For Pd (fcc), we search for the strain along [001] under uniaxial stress that gives a volume per atom of 14.569 Å³ within 0.004 Å³, using PBEsol in the unnamed code. For this question, the data set offers runs at -1.2, 0, +1.2 and +2.4 % and nowhere else.

A first run at -1.2 % returns 14.516 Å³.

Because the value is too low and stretching a crystal usually gives it more volume, the search chooses 0 % next. That run returns 14.539 Å³.

A straight line through the two latest runs hits the target at roughly +1.6 %. At +1.2 %, the nearest available setting, the result is 14.570 Å³.

With this result inside the tolerance, the search is complete.